Which biaxial strain in the (110) plane gives SrSi2 (I4_1/amd) a volume per atom of 22.87 Å³, within 0.10 Å³? Each run is an RPBE calculation in SIESTA. Runs are limited to -3, -1.5, 0, +1.5 and +3 %.

At 0 % the calculation gives 23.82 Å³. So far the result is too high. Because stretching a crystal usually gives it more volume, the search moves to -3 %. The result there is 22.84 Å³.

That is near enough to 22.87 Å³, so the search ends after two runs. Between the runs, an interpolation puts exactly 22.87 Å³ at about -2.91 %.